**Finding the right maximum zone-centre phonon frequency without LO shift among crystals of space group I-4m2**

We have 17 crystals of space group I-4m2 to choose from. We want one with a maximum zone-centre phonon frequency without LO shift of 194.89 cm⁻¹, give or take 30.00 cm⁻¹. Each candidate is calculated in turn with SevenNet-l3i5 in SevenNet 0.13.0.

The mean atomic mass is already known for every candidate. Here it is:

| candidate | mean atomic mass (u) |
|---|---|
| Sc2Ga2SbN5 | 42.12 |
| Be4HgTe5 | 87.46 |
| Hf2NbMoN4 | 75.23 |
| YSc2InN4 | 43.71 |
| GeBi2S4 | 88.40 |
| ZrHf2TaN4 | 85.65 |
| ZrSi2Ge3 | 60.88 |
| Ag2PdGeO4 | 57.35 |
| Zr2HfNbN4 | 63.73 |
| VGaSi2O8 | 25.40 |
| AlCuAg2 | 76.57 |
| VInSi2O8 | 29.16 |
| WMoGe | 117.47 |
| HfTiO4 | 48.39 |
| NdFeCoGe2 | 80.86 |
| Al2InSb3 | 89.01 |
| VCoB2 | 32.87 |

Earlier results give us a rule of thumb for crystals of space group I-4m2. When the mean atomic mass is higher, the maximum zone-centre phonon frequency without LO shift is mostly lower. This guides which candidate we try.

We start with Ag2PdGeO4. The result is 610.86 cm⁻¹. That is too high. So next we pick a crystal with a higher mean atomic mass: GeBi2S4, at 88.40 u. It gives 213.61 cm⁻¹. So the search ends here, after two runs. This is the crystal we wanted.